Finding the biaxial strain in the (110) plane that gives ZnTe (zinc blende) a target Poisson's ratio

At which biaxial strain in the (110) plane does the Poisson's ratio of ZnTe (zinc blende) reach 0.2991, within 0.0006? I answer this with PBEsol calculations in Quantum ESPRESSO 7.5. Only the settings -1.5, -1, -0.5 and 0 % can be calculated here.

I start at -1 %, which gives 0.3072. That is too high, and from one run I cannot tell which way to go, so I make a second run at 0 %. It gives 0.2991. This falls within the tolerance, so I ended the search.